Setting the density of Au4Pb2SbP3 (Cm) by varying the strain along [100] under uniaxial stress

We search for the strain along [100] under uniaxial stress at which the density of Au4Pb2SbP3 (Cm) equals 10.348 g/cm³ within 0.007 g/cm³, using PBEsol in VASP 6.6.1. Runs can only be done at -2, -1, 0, +1 and +2 %. Nothing in between is available.

A first run at +1 % gives a value of 10.297 g/cm³. The value so far is too low. Since stretching a crystal usually lowers its density, the next run moves to 0 %, which gives 10.334 g/cm³. The target is still ahead in the same direction. At -2 %, the result is 10.393 g/cm³. Since the results at -2 % and 0 % bracket the target, we try -1 %, which lies in between, and obtain 10.367 g/cm³. Settings -1 % and 0 % are neighbours, and their results enclose 10.348 g/cm³. Both miss the tolerance. The best available choice is 0 %, giving 10.334 g/cm³, while a straight line between the two results crosses the target at about -0.4 %.